Goal: find the biaxial strain in the plane normal to [001] that gives Be3As2 (P-3m1) a shortest interatomic distance of 2.260 Å, to within 0.001 Å. Each run is a PBE calculation in the unnamed code. The search is limited to -1.44, 0, +0.97 and +3.37 %. Runs at other settings are not possible.

The first run, at 0 %, gives 2.265 Å. The value so far is too high. Since stretching a crystal usually moves its atoms apart, the next setting is -1.44 %. It gives 2.260 Å. That is close enough to 2.260 Å. The search stops after two runs.